Here the task is to find the pressure that brings the band gap of GaN (wurtzite) to 2.07 eV, with a tolerance of 0.01 eV. The runs are done with LDA in CP2K. I can only run the calculation at 0, 3, 6 and 9 GPa, so I will restrict the search to these settings.

The first run, at 0 GPa, gives 1.97 eV. Since the first run sat at the edge of the range and fell short, I can only move in one direction. I take 6 GPa and obtain 2.17 eV. A straight line through the last two runs reaches the target at about 3.0 GPa. The nearest setting available is 3 GPa, which gives 2.07 eV. That is within the tolerance, so I stop here.

Here I summarise all of the runs above, keeping the order in which I made them.

```
pressure (GPa)  band gap (eV)
0                        1.97
6                        2.17
3                        2.07
```